Finding the biaxial strain in the (010) plane that sets the band gap of HfTiO4 (Pmn2_1)

Question: at which biaxial strain in the (010) plane does the band gap of HfTiO4 (Pmn2_1) reach 3.807 eV, within 0.009 eV? We answer this with PBEsol calculations in GPAW 26.7.0. Only the settings -3.6, -2.4, -1.2 and 0 % are available for runs.

At 0 %, the first calculation gives 3.445 eV. The opening run used one end of the settings. Its value is below what we want. Only the settings on one side can help now. With -2.4 %, the result is 3.805 eV. That is within the tolerance of the target. The search ends here.